To find which of 9 crystals that contain nickel reaches a density of 5.54 g/cm³ to within 0.20 g/cm³, candidates were calculated in turn using r2SCAN as implemented in VASP 6.6.1.

The following table lists the candidates with their previously known mean atomic masses.

```
candidate    structure  mean atomic mass (u)
Ni2Ge         P6_3/mmc                  63.3
Al8CoNi4Ag        P2/m                  44.1
Ca2Ni6P5        I4/mmm                  45.2
Al2NiCu         P4/mmm                  44.1
TiAl8CoNi4        P2/m                  39.8
NiCu            P4/mmm                  61.1
InNi4Bi          P-6m2                  93.1
CoNi6Pt           Pmm2                  75.8
Co2NiPt5Si8         Cm                  86.0
```

Earlier results for crystals that contain nickel show that those with a higher mean atomic mass mostly have a higher density, and this trend guided the choice.

The search begins with TiAl8CoNi4, which gives 4.86 g/cm³. The value being too low, the search turns to Ca2Ni6P5, which has a higher mean atomic mass (45.2 u). Its calculated value is 5.56 g/cm³. Its result meets the target of 5.54 g/cm³ within the tolerance, which identifies it as the crystal sought.